Among 17 antimony-doped crystals that contain arsenic, a crystal with a change in volume per atom of 1.254 % ± 0.060 % is sought. Candidates are calculated one after another using UPET at the PET-OMat-S level. The distance to the site's neighbours of each candidate is known from earlier calculations and is listed below.

```
candidate    crystal structure                      defect  mean distance to neighbours (Å)
TiAs                  P6_3/mmc  Sb-doped, cell of 32 atoms                           2.7128
YAs                  rock salt  Sb-doped, cell of 32 atoms                           3.0080
Ga2AsP                     R3m  Sb-doped, cell of 28 atoms                           2.6043
CuAsS                     Pnma  Sb-doped, cell of 24 atoms                           2.6123
InAs               zinc blende  Sb-doped, cell of 32 atoms                           2.7682
Al5In2As4P3                R3m  Sb-doped, cell of 42 atoms                           2.6792
Hf3Ru3As2P                 P-6  Sb-doped, cell of 27 atoms                           2.7329
Ga2In2AsP3                Cmm2  Sb-doped, cell of 32 atoms                           2.6914
Al4As3P                   Pmm2  Sb-doped, cell of 32 atoms                           2.6333
NaLiSn4As4                P2/m  Sb-doped, cell of 30 atoms                           2.7098
K2SnAs2                   Ibam  Sb-doped, cell of 30 atoms                           2.6649
CdGeAs2                  I-42d  Sb-doped, cell of 40 atoms                           2.6675
AlGaAsP                     Pm  Sb-doped, cell of 48 atoms                           2.6151
Al2GaAs3                  P3m1  Sb-doped, cell of 24 atoms                           2.6186
Al3Ga2InAs6                 Cm  Sb-doped, cell of 24 atoms                           2.6638
AlAs               zinc blende  Sb-doped, cell of 32 atoms                           2.6356
Al3Ga3As2P4               Pmm2  Sb-doped, cell of 24 atoms                           2.5983
```

Among antimony-doped crystals that contain arsenic, a larger distance to the site's neighbours has mostly been found together with a smaller change in volume per atom in earlier results, and the search is guided accordingly.

Sb-doped Al3Ga3As2P4 was calculated first and yielded 2.154 %. Since the value was above the target, Sb-doped InAs was tried next, with a larger distance to the site's neighbours of 2.7682 Å. The result was 1.240 %. The target of 1.254 % is thereby met within the tolerance, and this crystal is identified as the one sought.